I look among 14 crystals that contain molybdenum for one with a density of 9.0 g/cm³, to within 0.4 g/cm³. Each candidate is calculated in turn with r2SCAN in the unnamed code.

The mean atomic mass is already known for every candidate:

| candidate | structure | mean atomic mass (u) |
|---|---|---|
| NbWMo2 | F-43m | 117.2 |
| HfWMoC2 | R3m | 96.5 |
| MoGe2 | I4/mmm | 80.4 |
| Pd8Mo | I4/mmm | 105.3 |
| MnCoNi4Pt2Mo8 | I4/mmm | 94.2 |
| PtMo | P4/mmm | 145.5 |
| MoSb | WC type | 108.9 |
| Al8Mo3 | C2/m | 45.8 |
| TiMo2N3 | P-6m2 | 47.0 |
| TiNbMo2 | P2/m | 83.2 |
| W3Mo | P4/mmm | 161.9 |
| Ta2MoN3 | P-6m2 | 83.3 |
| TiNbMo2N4 | P3m1 | 48.6 |
| TiAlMoC | P-3m1 | 45.7 |

In earlier results for crystals that contain molybdenum, mean atomic masses and densities mostly rise together, a higher mean atomic mass with a higher density. That guides which candidate I try.

1. I begin with TiNbMo2N4 and get 8.0 g/cm³.
2. Too low. I switch to a higher mean atomic mass, choosing MoGe2 at 80.4 u: 8.9 g/cm³.

That is the one. I stop here.